This brief searches 9 point defects in crystals that contain aluminium for one whose substitution energy is −1.3 eV, to within 0.3 eV. Each candidate is calculated in turn with PBEsol, using Quantum ESPRESSO 7.5. Below, the distance to the site's neighbours of each candidate is given as found in earlier calculations.

| candidate | crystal structure | defect | mean distance to neighbours (Å) |
|---|---|---|---|
| Sc3Al2GaN6 | Cm | Hg-doped, cell of 24 atoms | 2.2377 |
| GaAlN2 | P-4m2 | O-doped, cell of 32 atoms | 1.9918 |
| MnAl6 | Cmcm | Ru-doped, cell of 28 atoms | 2.5817 |
| Al4CuRh | I422 | Li-doped, cell of 24 atoms | 2.5768 |
| AlGa2As2P | I-4m2 | Si-doped, cell of 30 atoms | 2.3794 |
| MgAlInO4 | Imma | Zn-doped, cell of 28 atoms | 2.0968 |
| AlF3 | R-3c | Cd-doped, cell of 32 atoms | 2.0892 |
| Al2PN | R-3m | Si-doped, cell of 28 atoms | 2.4702 |
| AlGeP | P3m1 | In-doped, cell of 24 atoms | 2.5714 |

For point defects in crystals that contain aluminium, earlier results suggest that the distance to the site's neighbours and the substitution energy tend to move in opposite directions. Candidates with a larger distance to the site's neighbours are therefore expected to have a lower substitution energy. The first candidate is Zn-doped MgAlInO4, and its substitution energy comes out as 5.6 eV. To bring the value down, the search moves to a larger distance to the site's neighbours. With 2.5714 Å, In-doped AlGeP is chosen, and it gives 1.1 eV. This is too high, so a crystal with a larger distance to the site's neighbours is tried next: Ru-doped MnAl6, whose distance to the site's neighbours is 2.5817 Å. It gives −1.1 eV. This crystal meets the target within the tolerance, which ends the search after three runs.